The question addressed here was at which biaxial strain in the (001) plane the band gap of Mg3Zn3Se5S (Cm) would equal 2.42 eV to within 0.01 eV. It was answered with HSE06@PBE calculations in GPAW 26.7.0. These calculations were performed on structures previously relaxed with r2SCAN. The grid of settings comprised 0, +0.75, +1.5 and +2.25 % only.

The first run, at +0.75 %, gave 2.63 eV. As the first result lay above the target and its dependence on the setting was not yet known, the next run was made at +1.5 %. This gave 2.53 eV. A straight line through the last two runs reached the target at about +2.32 %. The nearest available setting was +2.25 %, which gave 2.42 eV. This agreed with the target of 2.42 eV within the tolerance, and no more runs were needed after three runs.